## Finding the pressure that gives BaSe (rock salt) the wanted mean nearest-neighbour distance

The question here is at which pressure the mean nearest-neighbour distance of BaSe (rock salt) reaches 3.29 Å, within 0.01 Å. I answer it with calculations using TPSS in VASP 6.6.1. The setup allows runs at 0, 1, 2 and 4 GPa, with no settings in between or beyond these.

At 4 GPa the result is 3.23 Å.

The value so far is too low. Since pressure usually brings the atoms closer together, the next run moves to 1 GPa, which gives 3.30 Å.

This lies within the tolerance of the target, so the search ends here.